At which pressure does the mean nearest-neighbour distance of Cs2CuSbF6 (P4/mmm) come to 2.349 Å, within 0.002 Å? We answer this with calculations using AM05 in SIESTA. The settings available for the runs were 0, 2.5, 5 and 10 GPa, and no others.

The search begins at 0 GPa, with a result of 2.354 Å. The value so far is too high. Since pressure usually brings the atoms closer together, the next setting should lie on the side that corrects this, so we try 2.5 GPa, which gives 2.343 Å. Between the neighbouring settings 0 GPa and 2.5 GPa, the result passes from one side of 2.349 Å to the other, yet neither value is within the tolerance. We therefore keep 0 GPa, which gives 2.354 Å. A straight line through the two results suggests that the target would be met at about 1.1 GPa.